Tuning the strain normal to the plane of Si7Ge3 (R3m) by varying the biaxial strain in the (010) plane

For Si7Ge3 (R3m), the biaxial strain in the (010) plane was varied to bring the strain normal to the plane to 0.480 %, within 0.090 %. Each run was a Tersoff calculation in LAMMPS 22 Jul 2025. Runs were possible only at the settings -1.6, -0.8, +0.8 and +1.6 %, so the calculations were limited to these values.

The search began at +0.8 %, with a result of -0.454 %.

At this point the value was too low. From physics, a crystal that is stretched in a plane usually gets thinner across it. Following this, -0.8 % was run next and gave 0.474 %.

As this was close enough to 0.480 %, the search was finished.